## Tuning the net spin moment per atom of ZrHf2V (Imm2) by biaxial strain in the (001) plane

Calculations with PBE in VASP 6.6.1 were used to determine at which biaxial strain in the (001) plane the net spin moment per atom of ZrHf2V (Imm2) came to 0.40 μB, within 0.01 μB. Runs were possible at -1, -0.5, 0, +0.5 and +1 % and at no intermediate or further settings.

The first value obtained, at +0.5 %, was 0.46 μB. Too high a value had been obtained, and with only one run the direction was unclear. At +1 %, the second run gave 0.53 μB. A straight line through the last two runs reached the target at about +0.07 %. The nearest available setting was 0 %, which gave 0.43 μB. Drawing a straight line through the last two results placed the target near -0.30 %. The closest setting available was -0.5 %, and it gave 0.40 μB. The result lay within the tolerance of the target, so the search for 0.40 μB was complete after four runs.